At what biaxial strain in the (001) plane does CuPd (CsCl type) reach a strain normal to the plane of −3.54 %, to within 0.40 %? To find out, we run PBEsol calculations in the unnamed code at several settings. Calculations are possible at -2.4, -1.2, +1.2 and +2.4 %, and at no other settings.

The first run, at −2.4 %, gives 4.48 %.

Running +1.2 % next gives −1.91 %. This setting was chosen because the value was too high and a crystal that is stretched in a plane usually gets thinner across it.

Going by a straight line through the two latest results, the target should be at roughly +2.1 %. So we take +2.4 %, the nearest available, and obtain −3.74 %.

This is within the tolerance of the target, so the search stops here.